A series of PBEsol calculations with VASP 6.6.1 was used to identify the strain along [001] under uniaxial stress at which the mean nearest-neighbour distance of CaF2 (fluorite) comes to 2.3630 Å, within 0.0007 Å. Calculations are available only at the following settings: 0, +1, +2 and +3 %.

At 0 %, the calculation gives 2.3498 Å. It is known that stretching a crystal usually moves its atoms apart. As the value so far was too low, the search moved to +1 %, where the result was 2.3542 Å.

From a linear estimate based on the last two runs, the target should be reached near +3.0 %. The run at +3 %, the nearest available setting, gives 2.3635 Å. This agrees with the target of 2.3630 Å within the tolerance, and the search ends after three runs.